**Finding a wanted maximum zone-centre phonon frequency without LO shift among crystals of space group C2/m**

Find one of 14 crystals of space group C2/m whose maximum zone-centre phonon frequency without LO shift is 362.96 cm⁻¹, within 20.00 cm⁻¹. You compute the candidates one after another using PET-MAD-S 1.6 in UPET 0.3.1. Earlier calculations give the bulk modulus for every candidate. We collect these values in the following table.

\begin{tabular}{lr}
\hline
candidate & bulk modulus (GPa) \\
\hline
Nb2Mo3 & 155.39 \\
Sr2ZrAs4C & 57.38 \\
HfWSi4 & 149.35 \\
Lu3InN4 & 166.31 \\
Hf4CdPd & 111.47 \\
Hf3P4 & 81.96 \\
WMo3N4 & 306.23 \\
Ti2WSnS8 & 40.03 \\
Zr2TiNbN4 & 227.79 \\
Hf2Ti3NbN6 & 240.74 \\
Tl2BiSbTe4 & 27.88 \\
Hg2Sn2Te3Se & 43.83 \\
YSc2AlN4 & 182.78 \\
Zr2Ti2NbN5 & 232.14 \\
\hline
\end{tabular}

For crystals of space group C2/m, previous calculations show that bulk modulus and maximum zone-centre phonon frequency without LO shift mostly rise together. A higher bulk modulus thus points to a higher maximum zone-centre phonon frequency without LO shift, and we choose accordingly.

1. The first candidate is Sr2ZrAs4C, and its maximum zone-centre phonon frequency without LO shift comes out as 246.38 cm⁻¹.
2. Since the value falls short of the target, Hf4CdPd comes next, with a higher bulk modulus of 111.47 GPa. It gives 166.88 cm⁻¹.
3. The rule of thumb fails for Hf4CdPd, whose result lies further from the target. Other factors besides the bulk modulus matter, and the search continues. To raise the value, you take YSc2AlN4, with a higher bulk modulus (182.78 GPa), and obtain 674.88 cm⁻¹.
4. A straight line through the two latest results reaches the target at a bulk modulus of about 138.99 GPa. The best match left is HfWSi4 (149.35 GPa), and it yields 361.28 cm⁻¹.

That matches the target of 362.96 cm⁻¹, and the search ends after four runs.